### Which pressure gives the target lattice parameter a in BeS (zinc blende)

The question is what pressure brings the lattice parameter a of BeS (zinc blende) to 4.753 Å, give or take 0.007 Å. It is settled by r2SCAN+D3(BJ) calculations in GPAW 26.7.0. Calculations are limited to 0, 3, 6 and 9 GPa.

At 0 GPa, the first calculation gives 4.854 Å. 6 GPa is tried next because the value so far is too high and pressure usually shortens the lattice parameters. The result is 4.768 Å. That moved towards the target without reaching it, so the next run goes further, to 9 GPa. It gives 4.731 Å. No available setting reaches 4.753 Å within the tolerance. The target sits between the neighbouring settings 6 GPa and 9 GPa, and a straight line between their results meets it at about 7.2 GPa. The nearer of the two is 6 GPa, which gives 4.768 Å.